Screening crystals of three elements for a target bulk modulus

Candidates come from a set of 11 crystals of three elements, and SevenNet-l3i5 calculations in SevenNet give the bulk modulus of each in turn until one reaches 93.5 GPa, within 6.0 GPa.

Earlier calculations provide the following values of the volume per atom for the candidates.

```
candidate,structure,volume per atom (Å³)
Al7GaAu4,P-43m,18.7
AlB2Sb3,Imm2,21.9
ScHfN2,P4/nmm,11.6
Sc4S3O3,R32,16.1
ThAsTe,P4/nmm,27.6
Ni4Si3Ge,R3,11.9
ZrNiP,P-62m,14.5
NiRuSi2,P2_1,12.4
Zn3Te2Se,P6_3mc,27.7
Fe2NiSn,F-43m,13.5
CoPt2Si6,P-3m1,14.8
```

For crystals of three elements, earlier results indicate that the volume per atom and the bulk modulus mostly move in opposite directions. The search therefore picks candidates by their volume per atom.

1. We start with ZrNiP, which gives 175.9 GPa.
2. Since the value is too high, the next choice is AlB2Sb3, with a larger volume per atom of 21.9 Å³. The calculation returns 63.5 GPa.
3. We next calculate Al7GaAu4, whose volume per atom of 18.7 Å³ lies nearest to the estimate of about 19.9 Å³ from a straight line through the last two results. It gives 96.1 GPa.

This meets the target of 93.5 GPa, and the search stops after three runs.